## Tuning the minimum direct gap of Si3Ge3N8 (Pm) by strain along [001] under uniaxial stress

The question is at which strain along [001] under uniaxial stress the minimum direct gap of Si3Ge3N8 (Pm) reaches 3.186 eV, within 0.004 eV. We answer it with PBEsol+D3(BJ) calculations in GPAW. Structural relaxation was done beforehand, with PBEsol. Keep in mind that calculations are possible at -1, -0.5, 0, +0.5 and +1 % and at no other settings.

Run 1 is made at +0.5 %. Result: 3.164 eV.

This is too low, and one point alone does not tell us which way to move. The second run, at -0.5 %, gives 3.207 eV.

A straight line through the two latest points gives about -0.01 %. We run the nearest available setting, 0 %, and get 3.188 eV.

Since this value is within the tolerance, we stop here, after three runs.